### Reaching a target density of states near the Fermi level in Ni2CuSn (Heusler) by varying the share of Ni replaced by Pd

The question addressed by these PBEsol calculations in VASP is at which share of Ni replaced by Pd the density of states near the Fermi level of Ni2CuSn (Heusler) equals 0.44 states/eV per atom, within a tolerance of 0.01 states/eV per atom. Only the settings 0, 25, 50, 87.5 and 100 % were available for the runs.

Starting from 50 %, the first result is 0.51 states/eV per atom. This is too high, and a single run does not show which direction to go, so a second run is made at 25 %. It gives 0.55 states/eV per atom. The direction of the last step was wrong. Going to 87.5 %, on the other side, gives 0.44 states/eV per atom. The value is close enough to the target, and the search ends after three runs.

The runs discussed above are summarized below, listed in the sequence in which they were made.

```
share replaced (%),DOS within 0.4 eV of the Fermi level (states/eV per atom)
50,0.51
25,0.55
87.5,0.44
```